### Biaxial strain in the (11-20) plane as a control on the minimum direct gap of MgCdSn2O6 (R3)

I now ask what biaxial strain in the (11-20) plane brings the minimum direct gap of MgCdSn2O6 (R3) to 1.740 eV, allowing a tolerance of 0.007 eV. To find out, I carried out a series of PBE calculations in VASP. The available data are limited to the settings -1.5, -0.75, 0, +0.75 and +1.5 %.

At -0.75 %, the starting point, the result is 1.721 eV. This is too low. Since one run does not tell me in which direction to move, I made a second run at 0 %, which gives 1.699 eV. Drawing a straight line through the two most recent points, I expect the target at about -1.40 %. The nearest setting I can use is -1.5 %, giving 1.739 eV. That is close enough to 1.740 eV, and the search is complete.